We look for the biaxial strain in the (100) plane that brings the volume per atom of B4AsN3 (Pmm2) to 7.84 Å³, allowing a tolerance of 0.01 Å³. The calculations use MACE-MPA-0 in MACE. Calculations are available only at -0.5, 0, +0.5 and +1 %, so the answer has to be one of these settings.

The first run, at 0 %, gives 7.73 Å³.

At present the result is too low. We know that stretching a crystal usually gives it more volume, and this points towards +1 %. That setting gives 7.84 Å³.

The result is therefore acceptable and no further runs are needed.